We now seek, among 13 sheets that contain bromine, a crystal with a minimum direct gap of 1.495 eV, allowing 0.100 eV. The minimum direct gap is obtained with PBE in Quantum ESPRESSO 7.5 for one candidate after another. Previous calculations provide the mean nearest-neighbour distance for all candidates. They are shown in the table that follows.

| candidate | mean nearest-neighbour distance (Å) |
|---|---|
| CdBr2 | 2.825 |
| SnPbBr4 | 3.041 |
| Zr2BrN2Cl | 2.379 |
| PbIBr | 3.146 |
| WPBr | 2.522 |
| InBr3 | 2.726 |
| As2I3Br2Cl | 2.682 |
| Hf2BrN2Cl | 2.367 |
| LiCuBr2 | 2.512 |
| TaNbIn2P4Br4 | 2.545 |
| Bi2I3Br2Cl | 2.924 |
| Sb2I3Br2Cl | 2.854 |
| CuBr | 2.532 |

For sheets that contain bromine, previous results indicate that the mean nearest-neighbour distance and the minimum direct gap tend to rise together, those with a larger mean nearest-neighbour distance mostly having a larger minimum direct gap. We use this to pick candidates. For Sb2I3Br2Cl, the first candidate, the calculation gives a minimum direct gap of 2.482 eV. Too high. Following the rule of thumb, we choose CuBr, whose mean nearest-neighbour distance of 2.532 Å is smaller, and find 1.547 eV. The result meets the target of 1.495 eV within the tolerance, and this crystal is the one sought.